The question here is at which biaxial strain in the (110) plane the minimum direct gap of K2Si2O5 (I4_1/a) reaches 4.416 eV, within 0.009 eV. We answer it with PBEsol calculations in VASP 6.6.1. The available settings are limited to -2, -1, 0, +1 and +2 %.

We start at 0 % and get 4.479 eV. Too high so far. To see which way the value moves, we make a second run at -1 %, which gives 4.491 eV.

The change took us further from the target, so the next setting is +1 %, on the opposite side. It yields 4.442 eV. Drawing a straight line through the last two results, we expect the target near +2.1 %. We take the closest available setting, +2 %, and get 4.398 eV. The target of 4.416 eV sits between the results for +1 % and +2 %, two neighbouring settings, but neither comes within the tolerance. The search therefore ends with no setting found. The closer result belongs to +2 % at 4.398 eV, and a straight line between the two gives about +1.6 % as the point where the target would be met.